The task is to pick from 14 films with (11-20) faces the one whose ionisation energy is 5.70 eV, to within 0.04 eV. Each candidate in turn is calculated with MS2, using VASP. PBEsol was used for the relaxation that preceded these calculations.

From earlier calculations, the candidates have these band gaps:

```
candidate          crystal structure    film  band gap (eV)
NaSbTe2(11-20)                  R-3m  10.9 Å          0.586
TiSiC2(11-20)                    R3m   9.5 Å          0.940
Al2GaP2N(11-20)                 P3m1   3.6 Å          2.169
MgGeN2(11-20)                   P3m1   9.6 Å          0.979
AlIn4AsP4(11-20)                 R3m   8.3 Å          1.502
In3SbAsP(11-20)                 P3m1   4.3 Å          1.564
AlGaPN(11-20)                   P3m1   5.2 Å          1.576
Sn2SeS(11-20)                   R-3m   8.3 Å          0.817
InAlSb2(11-20)                   R3m   9.0 Å          0.902
BaTiSe3(11-20)                  P3m1   4.5 Å          1.877
AlIn2SbAs2(11-20)               P3m1   8.7 Å          1.151
AlBN2(11-20)                    P3m1   5.7 Å          2.526
GePb4Te4Se(11-20)                R3m   8.8 Å          0.822
AlSb(11-20)                 wurtzite  10.9 Å          1.355
```

A guide for films with (11-20) faces: when the band gap is larger, the ionisation energy is mostly higher. Earlier results show this.

1. The first calculation, for Sn2SeS(11-20), gives an ionisation energy of 4.63 eV.
2. Since the value is too low, the next candidate has a larger band gap. That is Al2GaP2N(11-20), with 2.169 eV. Its result is 5.83 eV.
3. A straight line through the last two results puts the target at a band gap of about 2.023 eV. The closest remaining candidate is BaTiSe3(11-20), at 1.877 eV. It gives 5.19 eV.

The search ends without a match. By the results so far and the search rule, the wanted crystal should have a band gap between 1.877 eV and 2.169 eV. No untried candidate lies in that range. The closest result was Al2GaP2N(11-20)'s, at 5.83 eV.